The search concerns 9 crystals of three elements. The aim is to find one with a minimum direct gap of 1.17 eV ± 0.09 eV, calculating the candidates one at a time with LDA in GPAW 26.7.0. Earlier calculations provide the following mean nearest-neighbour distance for the candidates.

| candidate | mean nearest-neighbour distance (Å) |
|---|---|
| Al3InN4 (Pm) | 1.902 |
| ScGaN2 (P-4m2) | 2.002 |
| Ge5Te4S (Cm) | 2.703 |
| ZrPtGe (half-Heusler) | 2.633 |
| Si2GeN4 (Pm) | 1.749 |
| HfPtSn (half-Heusler) | 2.709 |
| BaSnS2 (R-3m) | 2.974 |
| GaAlN2 (R-3m) | 2.044 |
| BeSnAs2 (I-42d) | 2.327 |

Among crystals of three elements, a larger mean nearest-neighbour distance has mostly gone with a smaller minimum direct gap in earlier results. The choice of candidates follows this.

The calculation for ScGaN2, the first candidate, yields 2.92 eV. Since the value is too high, the search moves to a larger mean nearest-neighbour distance. HfPtSn, with 2.709 Å, gives 1.86 eV. To bring the value down, a candidate with a larger mean nearest-neighbour distance is taken: BaSnS2, at 2.974 Å. The result is 1.20 eV. This crystal is the one sought, and the search ends.